Sought here is a crystal among 11 crystals that contain zirconium with a density of states near the Fermi level of 0.15 states/eV per atom, within 0.01 states/eV per atom. Values come from PBEsol in GPAW 26.7.0, one candidate at a time. Each candidate's volume per atom, known from earlier calculations, is shown in the table.

```json
[
  {"candidate": "ZrHfSi2 (Pmmm)", "volume per atom (Å³)": 17.3},
  {"candidate": "ZrAlInC (P-6m2)", "volume per atom (Å³)": 16.4},
  {"candidate": "Sc2ZrAs2S2 (Pmmm)", "volume per atom (Å³)": 20.6},
  {"candidate": "ZrReSi (P-62m)", "volume per atom (Å³)": 15.8},
  {"candidate": "ZrHfTi2Si4 (Pm)", "volume per atom (Å³)": 15.9},
  {"candidate": "Zr3O (R-3c)", "volume per atom (Å³)": 17.4},
  {"candidate": "ZrHfC2 (P4/nmm)", "volume per atom (Å³)": 12.5},
  {"candidate": "Zr3TiN4 (P4/mmm)", "volume per atom (Å³)": 11.2},
  {"candidate": "ZrHf2SiC2 (P3m1)", "volume per atom (Å³)": 14.5},
  {"candidate": "Zr2Ti2Si3Ge (Pm)", "volume per atom (Å³)": 16.2},
  {"candidate": "Zr2Al3Ga3 (I-4m2)", "volume per atom (Å³)": 16.8}
]
```

Guiding the choice is a trend from earlier results for crystals that contain zirconium: those with a larger volume per atom mostly have a higher density of states near the Fermi level.

For Sc2ZrAs2S2, the first candidate, the density of states near the Fermi level is 0.39 states/eV per atom. Above target, so the search moves to a smaller volume per atom: ZrReSi at 15.8 Å³ gives 0.27 states/eV per atom. With the value too high, ZrHfC2 is tried next for its smaller volume per atom of 12.5 Å³. Result: 0.14 states/eV per atom. With a result matching 0.15 states/eV per atom, this crystal is the one looked for. It took three runs.